This study searches among 8 crystals of space group P6_3/mmc for one with a Young's modulus of 612.97 GPa, to within 20.00 GPa, calculating candidates one by one with PBEsol in the unnamed code. The table below gives the mean nearest-neighbour distance of each candidate, taken from earlier calculations.

| candidate | mean nearest-neighbour distance (Å) |
|---|---|
| TaMoN2 | 2.18 |
| Hf2RuC | 2.39 |
| Ag | 2.85 |
| Ta2Al3Rh | 2.61 |
| Ti3GaN2 | 2.18 |
| WN | 2.16 |
| Nb2PbC | 2.40 |
| V2InN | 2.22 |

The search is guided by a trend seen in earlier results for crystals of space group P6_3/mmc, where a larger mean nearest-neighbour distance mostly comes with a lower Young's modulus. For Nb2PbC, the first candidate, the result is 206.07 GPa. The result lies below the target, so the next choice is WN, with a smaller mean nearest-neighbour distance of 2.16 Å. This gives 604.73 GPa. Its result matches the target of 612.97 GPa within the tolerance, so the search stops after two runs with this crystal.